# In search of the right biaxial strain in the (0001) plane: the strain normal to the plane of TiSn2Se2S4 (P-3m1)

Using PET-MAD-S 1.6+D3(BJ) in UPET 0.3.1, I looked for the biaxial strain in the (0001) plane at which the strain normal to the plane of TiSn2Se2S4 (P-3m1) equals -0.989 % to within 0.100 %. Only the following settings could be computed: -1.6, -0.8, +0.8 and +1.6 %.

My first run, at -1.6 %, gives 0.920 %. So far the value was too high. It is well established that a crystal that is stretched in a plane usually gets thinner across it, so the next setting to try was -0.8 %, and it gave 0.469 %.

Fitting a straight line to the last two runs points to about +1.79 %. The nearest setting, +1.6 %, gives -1.008 %. This is within the tolerance, so the search is over.